The question is which biaxial strain in the (100) plane gives Ti2TaNb3N6 (Cm) a strain normal to the plane of 0.4 %, with a tolerance of 0.1 %. Runs with PBE in VASP 6.6.1 settle it. The setting must come from the list -2.4, -1.2, +1.2 and +2.4 %, as these are the only values at which a run is possible.

At +1.2 %, the starting point, the calculation yields -0.5 %. The value so far is too low. Since a crystal that is stretched in a plane usually gets thinner across it, the next run moves to -1.2 %, which gives 0.5 %.

The value falls within the tolerance, which concludes the search. Interpolating between the runs, we expect exactly 0.4 % at about -0.96 %.